**Solution: picking one of the crystals that contain indium with a set band gap**

Problem: which of 10 crystals that contain indium has a band gap of 1.3 eV, within 0.1 eV? The band gap is calculated with mBJ in VASP 6.6.1, one candidate at a time. All structures come from an earlier relaxation with PBEsol, a different method. Known in advance is the mean atomic mass of every candidate:

```
candidate,structure,mean atomic mass (u)
InBN2,R3m,38
Al2GaIn4As7,C2,79
YSc3InN5,Cm,41
ScInN2,P-4m2,47
AlIn3N4,P-43m,53
ScAl2InN4,R-3m,34
Al3InO6,Pm,29
AlInP2,P-4m2,51
AlGaInSb3,Imm2,96
InGaZnO4,Imma,45
```

To choose the next candidate, use the trend seen earlier for crystals that contain indium: those with a higher mean atomic mass mostly have a smaller band gap. For Al3InO6, the first candidate, the calculation gives 3.9 eV. That is too high, so a crystal with a higher mean atomic mass comes next: AlGaInSb3, with a mean atomic mass of 96 u. It gives 0.9 eV. Next comes Al2GaIn4As7, whose mean atomic mass of 79 u is nearest to 87 u, where a straight line through the last two results reaches the target. It gives 1.3 eV. Match found. The search is complete after three runs.